# Search for a given volume per atom among crystals that contain gallium

This entry seeks, among 13 crystals that contain gallium, one with a volume per atom of 19.46 Å³, within 0.60 Å³. The volume per atom is calculated for one candidate at a time with LDA in CP2K 2026.2.

Below, the candidates appear with their mean atomic mass, which is known in advance.

\begin{tabular}{lr}
\hline
candidate & mean atomic mass (u) \\
\hline
LaGa2Ni (Cmmm) & 84.26 \\
GaInBiP (Pmm2) & 106.12 \\
AlGa4AsP4 (Cm) & 50.47 \\
AlGaBSb3 (Cm) & 78.80 \\
Ga2SbP (R3m) & 73.05 \\
AlGa3SbN3 (P3m1) & 49.99 \\
Al2GaP3 (P3m1) & 36.10 \\
GaInAs2 (Cm) & 83.60 \\
Ga4SbAs2P (P3m1) & 72.68 \\
Zn2GaAgS4 (I-42m) & 54.57 \\
Ga2InCuO4 (P-6m2) & 47.73 \\
ScGaInN3 (Cm) & 45.25 \\
Ga3In2Sb5 (R3m) & 104.76 \\
\hline
\end{tabular}

Within crystals that contain gallium, earlier results link a higher mean atomic mass to a larger volume per atom in most cases, which guides the choice of candidates.

1. Starting with Ga4SbAs2P gives 22.94 Å³.
2. Too high a value calls for a lower mean atomic mass. The candidate Zn2GaAgS4, with 54.57 u, is calculated next and gives 19.58 Å³.

That value meets the target of 19.46 Å³, so this crystal is the one looked for.